## Crystals of three elements with a specified minimum direct gap

The task is to find, among 8 crystals of three elements, one with a minimum direct gap within 0.200 eV of 4.737 eV. Each candidate requires a separate WC calculation in GPAW. Structures: relaxed with LDA prior to these calculations. Known mean atomic mass of the candidates:

| candidate | mean atomic mass (u) |
|---|---|
| Li2TeO3 (Cc) | 31.6 |
| Li2SeO3 (Cc) | 23.5 |
| K4BrCl3 (Pmmm) | 42.8 |
| Ag3SbS3 (R3c) | 77.4 |
| GaIn3N4 (P6_3mc) | 58.8 |
| Al2Ga3P5 (Cm) | 41.8 |
| Sc2AlN3 (C2/m) | 26.5 |
| Li2SO3 (Cc) | 15.7 |

For crystals of three elements, earlier results indicate that the minimum direct gap is mostly smaller where the mean atomic mass is higher. The search uses this as a guide.

1. The first run, on Sc2AlN3, yields 1.199 eV.
2. The value is below the target, which calls for a lower mean atomic mass. Li2SO3, at 15.7 u, gives 4.857 eV.

This is the crystal sought. The search is complete after two runs.